Calculations with PBE in GPAW 26.7.0 are used to find a suitable strain along [100] under uniaxial stress for Ti8Si7Ge (P2/m). The target is a transverse strain of -0.6 %. The tolerance is 0.1 %. Calculations are restricted to the settings -2.4, -1.2, +1.2 and +2.4 %.

The first run is at -2.4 %. It gives 0.7 %.

The value so far is too high. Since a crystal that is stretched in one direction usually shrinks across it, the next setting is taken from the side this points to. That setting is -1.2 %. It gives 0.4 %.

Fitting a straight line to the last two runs gives an estimate of +2.8 %. The run is made at +2.4 %, the nearest available setting. The result is -0.6 %.

The result is close enough to the target. The search finishes after three runs.

All runs from this workflow are collected in the following table. They appear in the order of execution.

| strain (%) | transverse strain (%) |
|---|---|
| -2.4 | 0.7 |
| -1.2 | 0.4 |
| 2.4 | -0.6 |